### Adjusting thickness of a film with (001) faces to reach a target band gap for YN (rock salt)

At which thickness of a film with (001) faces does the band gap of YN (rock salt) come to 0.21 eV within 0.02 eV? This was determined from a series of RPBE calculations performed with PySCF. The crystal structures had previously been relaxed with PBEsol. Runs are available at 4.9, 7.3, 9.7 and 12.1 Å and at no other settings.

We began at 7.3 Å, which yields 0.35 eV. As the result lies above the target and one point alone does not show which way to proceed, we tried 4.9 Å next, obtaining 0.65 eV.

The previous step increased the deviation from the target. The next setting, 12.1 Å, lies on the opposite side and gives 0.22 eV. As this falls within the tolerance, the search stops, having taken three runs in total.